# Density of Pb2SeS (R-3m) as a function of biaxial strain in the (11-20) plane

The biaxial strain in the (11-20) plane at which the density of Pb2SeS (R-3m) equals 7.55 g/cm³, to within 0.01 g/cm³, is found by calculations in VASP 6.6.1 with PBE. Runs can be carried out at 0, +1, +2 and +3 % and at no other setting.

A first calculation at 0 % returns 7.64 g/cm³.

The value so far is too high. Since stretching a crystal usually lowers its density, the next run uses +1 %. It gives 7.55 g/cm³. The result lies within the tolerance, and the search stops here, after two runs.